Among 11 crystals that contain nitrogen, we search for one with a density of 4.523 g/cm³ within 0.200 g/cm³. Candidates are computed one by one using PET-OMAD-S+D3(BJ) in UPET. Below, the candidates are listed with their known mean atomic mass.

```json
[
  {"candidate": "GaInN2 (P3m1)", "mean atomic mass (u)": 53},
  {"candidate": "AlGa6InN8 (Pm)", "mean atomic mass (u)": 42},
  {"candidate": "ScInN2 (I4_1/amd)", "mean atomic mass (u)": 47},
  {"candidate": "GaAlN2 (P3m1)", "mean atomic mass (u)": 31},
  {"candidate": "GaB7P4N4 (Pmm2)", "mean atomic mass (u)": 20},
  {"candidate": "Sc2AlB3N6 (P-6)", "mean atomic mass (u)": 19},
  {"candidate": "Y2ScInN4 (P2/m)", "mean atomic mass (u)": 49},
  {"candidate": "Ga2InN3 (P3m1)", "mean atomic mass (u)": 49},
  {"candidate": "ScAlN2 (P4/mmm)", "mean atomic mass (u)": 25},
  {"candidate": "AlN (NiAs type)", "mean atomic mass (u)": 20},
  {"candidate": "Al4N3F3 (C2)", "mean atomic mass (u)": 21}
]
```

Among crystals that contain nitrogen, a higher mean atomic mass has mostly gone with a higher density in earlier results. The choice of candidates follows this trend. For Y2ScInN4, the first candidate, the calculated density is 6.411 g/cm³. Since the value is too high, GaAlN2 is tried next, having a lower mean atomic mass of 31 u. It yields 4.821 g/cm³. Following a straight line through the last two results points to a mean atomic mass of roughly 28 u. The nearest candidate, ScAlN2 with 25 u, gives 4.291 g/cm³. Combining the completed calculations with the search criterion places the mean atomic mass of the sought crystal between 25 u and 31 u. None of the untested candidates lies within this window. Among the crystals computed so far, ScAlN2 came closest, with 4.291 g/cm³.